Question: at which pressure does the volume per atom of BaTiO3 (R3m) reach 12.6 Å³, within 0.1 Å³? Calculations with CHGNet 0.3.0 in the chgnet package answer it. We can run at 0, 3, 6 and 12 GPa only.

Starting at 0 GPa gives 13.6 Å³. The current result is too high. This points to 6 GPa, because pressure lowers the volume per atom, and the run at 6 GPa gives 12.9 Å³.

The step helped but was too small, so 12 GPa is tried next and gives 12.4 Å³. No setting meets the target 12.6 Å³. The neighbouring settings 6 GPa and 12 GPa bracket it without either result falling within tolerance, and 12 GPa comes closest with 12.4 Å³. Linear interpolation between them puts the target near 9.6 GPa.